### Setting the volume per atom of Ag (hcp) by strain along [1-100] under uniaxial stress

This memo tracks a search on Ag (hcp). The strain along [1-100] under uniaxial stress is varied until the volume per atom is 17.28 Å³ within 0.01 Å³. All runs use EAM in LAMMPS. Results can be obtained only for 0, +1, +2 and +3 %.

Start at 0 %. Result: 17.10 Å³. Current result: too low. From physics, stretching a crystal usually gives it more volume. So the search moves to +2 %. Result: 17.22 Å³. By a straight line through the last two results, the target lies at about +3.0 %. Closest setting: +3 %. It gives 17.28 Å³. The result is close enough to 17.28 Å³. The search ends here, after three runs.